The target is a band gap of 1.38 eV, with a tolerance of 0.20 eV, among 12 crystals of space group C222_1. Each candidate is calculated separately with PBEsol in VASP. Earlier calculations give the formation energy for every candidate, listed below.

```
candidate   formation energy (eV/atom)
SnSiO4                           -2.11
Si3GeC2                           0.14
Na2HgSiO4                        -1.86
AlIn2Sb3                         -0.08
Na2ZnSiO4                        -2.19
LaN3O9                           -0.77
Na2CdSiO4                        -2.07
AlIn2As3                         -0.27
LaP3O9                           -2.63
AlGaInAs3                        -0.30
NaLiIn2Se4                       -0.76
SiO2                             -2.88
```

In earlier results for crystals of space group C222_1, the formation energy and the band gap mostly move in opposite directions. A higher formation energy therefore points to a smaller band gap, and that guides the choice. I started with AlIn2Sb3 and got a band gap of 0.23 eV. The result is below the target, so I moved to a crystal with a lower formation energy, namely NaLiIn2Se4 at -0.76 eV/atom. It gives 1.46 eV. That matches the target within the tolerance, so the search stops with this crystal.